## Which of the films that contain lithium has the wanted electron affinity?

This example searches among 15 films that contain lithium. The goal is an electron affinity of 2.802 eV, within 0.090 eV. Each run calculates one candidate with LDA in GPAW. The crystal structures were relaxed beforehand with PBEsol. From earlier calculations, each candidate has a known band gap. The table gives them.

```
candidate         crystal structure                     film  band gap (eV)
LiInTe2(11-20)                 P3m1                    6.8 Å          1.112
LiCuBr2(100)                 Pmn2_1                    8.0 Å          1.727
Li2NbBiO6(11-20)                R-3                    5.2 Å          1.102
LiSbBr2F2(100)               Pmn2_1                    5.9 Å          2.219
CaLiGaAs2(11-20)               P3m1                    6.2 Å          0.659
LiAlO2(001)                P4_12_12                    9.4 Å          3.798
Na2Li3I5(110)                     –  10 Å, Na at the surface          3.062
LiNbO3(11-20)                   R3c                   10.3 Å          3.077
LiInO2(11-20)                  R-3m                    4.8 Å          1.136
Li3Ag2I5(110)                     –  10 Å, Ag at the surface          1.589
Na2LiH3S3(100)                    –  11 Å, Li at the surface          2.779
Li4BrCl3(010)                  C2/m                    9.1 Å          4.582
Li3Cu2I5(110)                     –  10 Å, Cu at the surface          1.481
Li4TaAlO6(010)                 Amm2                   15.5 Å          3.086
LiGaO2(100)                  Pna2_1                   13.5 Å          1.932
```

To choose, we look at earlier results for films that contain lithium. There, a smaller electron affinity mostly goes with a larger band gap. The first candidate is LiSbBr2F2(100). Its electron affinity comes out as 4.058 eV. The value exceeds the target. Next is LiAlO2(001), with a larger band gap, namely 3.798 eV. The calculation gives 2.834 eV. The calculation for LiAlO2(001) gives 2.834 eV, within the tolerance. The answer is LiAlO2(001), found after two runs.